# Finding the biaxial strain in the (001) plane that gives NiAs2 (Pnnm) its wanted strain normal to the plane

The task: find the biaxial strain in the (001) plane that gives NiAs2 (Pnnm) a strain normal to the plane of 0.826 %, within 0.200 %. We use WC in SIESTA. The available runs use -1.6, -0.8, +0.8 and +1.6 %, and nothing lies in between.

Starting at -1.6 %, we find 1.705 %. So far the value is too high. We know that a crystal that is stretched in a plane usually gets thinner across it. This points to +0.8 % as the next setting, and it yields -0.926 %. From a straight line through the last two points, the target lies at about -0.80 %. The nearest setting, -0.8 %, gives 0.857 %. This lies within the tolerance, so the search stops after three runs.